### Finding the pressure that gives La (P6_3/mmc) a set lattice parameter c

The task was to find the pressure that brought the lattice parameter c of La (P6_3/mmc) to 12.026 Å, within 0.010 Å. Calculations were done with MACE-MPA-0 in MACE. The search was limited to the settings for which runs were possible, namely 0, 0.5, 1 and 1.5 GPa.

The search began at 0 GPa, with a result of 12.167 Å.

Because pressure usually shortens the lattice parameters, and the value so far was too high, we moved to 0.5 GPa. It gave 12.092 Å.

A straight line through the last two runs reached the target at about 0.94 GPa. The nearest available setting was 1 GPa, which gave 12.022 Å.

That result lay close enough to the target of 12.026 Å, so no further runs were made.